## Finding the biaxial strain in its plane that gives MoS2 (single layer) a chosen minimum direct gap

Let me now determine at which biaxial strain in its plane the minimum direct gap of MoS2 (single layer) equals 1.68 eV to within 0.02 eV. I calculate it with PBEsol, running GPAW. I can only run the calculation at 0, +1, +2 and +4 %, so I will restrict the search to these settings.

My first calculation is at 0 %. It gives 1.79 eV. My first run used a setting at one end of the range, and the value came out too high. That leaves settings on one side only, so I try +2 % next, which gives 1.57 eV. A straight line through the last two runs reaches the target at about +1.0 %. The nearest setting available is +1 %, which gives 1.68 eV. The result lies within the tolerance of the target, so I am done after three runs.

I collect every run from the steps above in the following table, in the order in which they were made.

| strain (%) | minimum direct gap (eV) |
|---|---|
| 0 | 1.79 |
| 2 | 1.57 |
| 1 | 1.68 |